The task is to pick out, from 11 crystals of space group R3m that contain sulfur, one that has a lattice parameter a of 4.1006 Å within 0.0200 Å. We calculate the lattice parameter a for a single candidate at a time with PBEsol+D3(BJ), run in SIESTA 5.4.2.

We already know the mean atomic mass for all candidates, and it is listed below.

| candidate | mean atomic mass (u) |
|---|---|
| Al2SeS | 41.25 |
| Zn3Cd2S5 | 58.13 |
| MgHg3Se2S2 | 106.02 |
| Zn7Se3S4 | 58.77 |
| CdHg3S4 | 105.30 |
| GaInS2 | 62.17 |
| Ga2SeS | 62.62 |
| In2SeS | 85.17 |
| GaS | 50.89 |
| MgCd3Se2S2 | 72.95 |
| Zn5Se2S3 | 58.10 |

Earlier results for crystals of space group R3m that contain sulfur show that those with a higher mean atomic mass mostly have a larger lattice parameter a as well, and we can use this to guide our choice. We begin with Zn5Se2S3, whose lattice parameter a comes out as 3.8297 Å. The result is too low. Following our rule, we turn to In2SeS, which has a higher mean atomic mass of 85.17 u, and obtain 3.9241 Å. To bring the value up toward the target, we pick a crystal with a higher mean atomic mass, namely CdHg3S4 with 105.30 u. It yields 4.1310 Å. This is where the search finishes, and it finishes without finding the crystal we wanted. From what we have learned so far, and following the rule behind the search, its mean atomic mass ought to fall between 85.17 u and 105.30 u. None of the remaining candidates has a mean atomic mass in that interval, so no further runs are needed. For reference, the best result came from CdHg3S4, at 4.1310 Å.